### Screening crystals with the zinc-blende structure for a given volume per atom

Among 15 crystals with the zinc-blende structure, which one has a volume per atom of 27.733 Å³, within 0.600 Å³? PBE+D3 calculations in CP2K are run for one candidate at a time.

The mean atomic mass of each candidate is already known:

| candidate | mean atomic mass (u) |
|---|---|
| CdTe | 120.00 |
| CdS | 72.23 |
| ZnSe | 72.18 |
| SrO | 51.81 |
| ZnS | 48.72 |
| InAs | 94.87 |
| NaSb | 72.38 |
| InP | 72.90 |
| ZnTe | 96.49 |
| CdSe | 95.69 |
| AlP | 28.98 |
| HgSe | 139.78 |
| SiSn | 73.40 |
| HgS | 116.33 |
| GaAs | 72.32 |

Among crystals with the zinc-blende structure, those with a higher mean atomic mass mostly have a larger volume per atom. The search uses this.

Starting with CdSe gives a volume per atom of 28.835 Å³. Too high, so the search moves to a lower mean atomic mass. InAs has 94.87 u and gives 29.124 Å³. For InAs, the value moved the wrong way. The mean atomic mass is not the only factor. The search goes on. To bring the value down to the target, we chose a crystal with a lower mean atomic mass, namely SiSn at 73.40 u. The result is 27.977 Å³. This is the one that was looked for, with the target of 27.733 Å³ met.